This page tracks a search among 10 crystals of space group P-3m1. The goal is a formation energy of -2.2902 eV/atom, give or take 0.0500 eV/atom. Candidates are calculated one by one with PBEsol in Quantum ESPRESSO 7.5.

Earlier calculations cover the mean nearest-neighbour distance of each candidate. The values are collected in this table.

```
candidate,mean nearest-neighbour distance (Å)
ZrRu2N3,2.137
ScGa2InO6,1.979
Ge6SeS5,2.681
NbMo2N3,2.169
Ge2Sn,2.509
VMnP2,2.307
VMnAs2,2.448
Ti2TaC2N,2.148
NiMo2,2.633
VMnSb2,2.673
```

Earlier results for crystals of space group P-3m1 show a trend. Those with a larger mean nearest-neighbour distance mostly have a higher formation energy. We use this to guide the choice.

1. We start with Ge6SeS5. The result is -0.2783 eV/atom.
2. This is too high. So we pick a crystal with a smaller mean nearest-neighbour distance: ScGa2InO6, at 1.979 Å. It gives -2.3010 eV/atom.

The result is close enough to the target. So this crystal is the one we wanted.